The aim is the pressure at which Gd2GaAu2P (P-6m2) has a density of 11.163 g/cm³, within 0.040 g/cm³. Runs with PBEsol in the unnamed plane-wave code are used to find it. The available settings are limited to 0, 2, 4, 6 and 8 GPa.

Starting at 6 GPa gives a value of 11.582 g/cm³. It is known that pressure raises the density. The value so far being too high, 2 GPa was chosen next and gave 11.149 g/cm³. This lies within the tolerance of the target, so the search ends. Interpolating between the runs places exactly 11.163 g/cm³ at about 2.13 GPa.